## The density of Ni3Pd2PtSi3 (Pm) as a function of the biaxial strain in the (001) plane

At which biaxial strain in the (001) plane does the density of Ni3Pd2PtSi3 (Pm) come to 9.35 g/cm³, within 0.01 g/cm³? This question is answered here with optB88-vdW calculations in SIESTA 5.4.2. Only the settings -2, -1, 0, +1 and +2 % were available for the runs.

At +2 %, the first calculation gives 9.11 g/cm³. Physics gives a clear hint here: stretching a crystal usually lowers its density. With the value too low, the next setting to try was 0 %, and it produced 9.22 g/cm³. According to a straight line through the last two points, the target lies at about −2.4 %. The nearest setting that can be used is −2 %, which gives 9.35 g/cm³. This value is sufficiently close to the target, and so no further runs were needed.